Searching among single layers for a given effective hole mass

Among 10 single layers, one with an effective hole mass of 0.54 mₑ, within 0.06 mₑ, is sought. Candidates are calculated one at a time with r2SCAN+rVV10 in VASP.

Earlier calculations give the minimum direct gap of each candidate:

```
candidate	minimum direct gap (eV)
GeSn2Se3S3	0.879
PbBi2Te4	1.520
WMoSe4	1.594
Mo2TeS3	1.586
GeSnS3	2.228
PtSn2Se3S3	1.527
B2O3	6.890
SnSb2Te4	0.786
MoTeSe	1.381
Sn2SeS3	1.514
```

For single layers, earlier results link a larger minimum direct gap to a larger effective hole mass in most cases, which guides the choice of candidate.

The search starts with Sn2SeS3: 0.47 mₑ. Too low. Moving to a larger minimum direct gap, the next candidate is WMoSe4 (1.594 eV), which yields 0.51 mₑ. That meets the target of 0.54 mₑ, and the search stops after two runs.